Question: which of 12 crystals of the CsCl type reaches a density of 6.05 g/cm³, within 0.60 g/cm³? I compute candidates one by one using PBEsol in VASP 6.6.1. The table shows the mean atomic mass, which is known for all candidates.

```
candidate	mean atomic mass (u)
InIr	153.5
AlCu	45.3
GdCd	134.8
YZn	77.1
LiMn	30.9
CaLi	23.5
ZnCo	62.2
KLi	23.0
MnPt	125.0
InCo	86.9
InRh	108.9
IrW	188.0
```

Earlier results for crystals of the CsCl type show that those with a higher mean atomic mass mostly have a higher density. I use this to guide the choice.

Starting with InCo, I obtain 9.92 g/cm³. Above the target, so the next candidate should have a lower mean atomic mass. AlCu, at 45.3 u, gives 5.80 g/cm³. It matches the target of 6.05 g/cm³, and I stop after two runs.